Finding the pressure that gives Cs2LiInI6 (P4/mmm) a target density

Goal: a density of 4.81 g/cm³ (tolerance 0.03 g/cm³) for Cs2LiInI6 (P4/mmm), by adjusting the pressure. Method: PBEsol in GPAW 26.7.0. In this setup, runs are possible only at 0, 0.5, 1 and 2 GPa.

At 0 GPa, the first result was 4.65 g/cm³. The value so far is too low. Since pressure raises the density, I moved to 0.5 GPa, which gave 4.80 g/cm³. The result lies within the tolerance of the target, so no further runs are needed.